This entry records a search among 12 crystals that contain vanadium for one with a density of states near the Fermi level of 0.59 states/eV per atom, to within 0.01 states/eV per atom. Candidates are calculated one after another using PBE in FLEUR. All calculations start from geometries relaxed with PBE+D3(BJ). The following table gives the known mean atomic mass of each candidate.

| candidate | structure | mean atomic mass (u) |
|---|---|---|
| VReS4 | P-6m2 | 60.9 |
| VMoS4 | P-6m2 | 45.9 |
| HfVTe4 | P2/m | 123.3 |
| VPtSe4 | P2/m | 93.7 |
| VTeSe | R3m | 85.8 |
| HfVS4 | P2/m | 59.6 |
| VSnSeS3 | P3m1 | 57.5 |
| VSnSe2S2 | C2/m | 65.3 |
| VPtTe4 | P2/m | 126.1 |
| VReTe2S2 | P-6m2 | 92.7 |
| V2Se3S | P3m1 | 61.8 |
| VMoSe3S | P3m1 | 69.3 |

In earlier work on crystals that contain vanadium, crystals with a higher mean atomic mass have mostly shown a higher density of states near the Fermi level. The next candidate is chosen with this in mind.

First, VSnSe2S2 was calculated, giving 0.56 states/eV per atom. The result falls short of the target. The next candidate is therefore VMoSe3S, whose mean atomic mass is higher at 69.3 u. Its result was 0.33 states/eV per atom. The result for VMoSe3S moved away from the target, contrary to the rule of thumb. The mean atomic mass is evidently not the sole factor. The search continues. As the value is too low, the search moved to a higher mean atomic mass, choosing HfVTe4 (123.3 u). The calculation gave 0.49 states/eV per atom. As the value is too low, the search moved to a higher mean atomic mass, choosing VPtTe4 (126.1 u). The calculation gave 0.59 states/eV per atom. The result matches the target of 0.59 states/eV per atom, so this is the crystal that was looked for. The search took four runs.